For Sr2SnO4 (I4/mmm), the biaxial strain in the (110) plane is varied until the minimum direct gap is within 0.02 eV of 4.69 eV. All runs use mBJ in VASP 6.6.1. Structure relaxation was carried out with r2SCAN prior to the calculations reported here. No runs are provided outside the set -1.6, -0.8, 0, +0.8 and +1.6 %.

A first calculation at 0 % gives 4.79 eV. The value is above the target, and the direction of change is not yet known. A second run at +1.6 % gives 4.58 eV. The last two runs, joined by a straight line, give an estimate of +0.76 %. At +0.8 %, the nearest setting available, the result is 4.69 eV. This value meets the target within the tolerance, and the search is finished after three runs.

Each run is given below, in the sequence in which it was carried out.

| strain (%) | minimum direct gap (eV) |
|---|---|
| 0 | 4.79 |
| 1.6 | 4.58 |
| 0.8 | 4.69 |